## Finding the strain along [0001] under uniaxial stress at which NiSb (NiAs type) reaches a set volume per atom

Sought is the strain along [0001] under uniaxial stress that brings the volume per atom of NiSb (NiAs type) to 16.47 Å³, to within 0.02 Å³, as calculated with LDA in GPAW. Results can be obtained for -3, -1.5, 0, +1.5 and +3 %, and for no other settings.

The first run, at +1.5 %, gives 16.38 Å³. So far the result is too low, and stretching a crystal usually gives it more volume. This points to +3 % as the next setting. It gives 16.48 Å³. Here the result meets the target of 16.47 Å³ within the tolerance, and the search is finished. By interpolation, the setting for exactly 16.47 Å³ is about +2.85 %.